# Reaching a target static permittivity in Sr2H2BrCl (P4mm) by adjusting the pressure

For Sr2H2BrCl (P4mm), the aim is a static permittivity of 8.1, within 0.1. The pressure is varied, and each setting is calculated with PBEsol in Quantum ESPRESSO. The accessible settings are limited to 0, 4, 8, 12 and 16 GPa.

The search begins at 0 GPa, which yields 9.4. The first run used an extreme setting, and its value was too high. Only settings on one side therefore remain. The next run uses 8 GPa. It gives 7.5. The last two runs define a straight line that meets the target at roughly 5.5 GPa. The setting 4 GPa lies closest to this. It gives 8.1. The target of 8.1 is thus met within the tolerance. The search ends after three runs.

The complete sequence of runs is given in the table that follows.

```
pressure (GPa)  static relative permittivity
0                                        9.4
8                                        7.5
4                                        8.1
```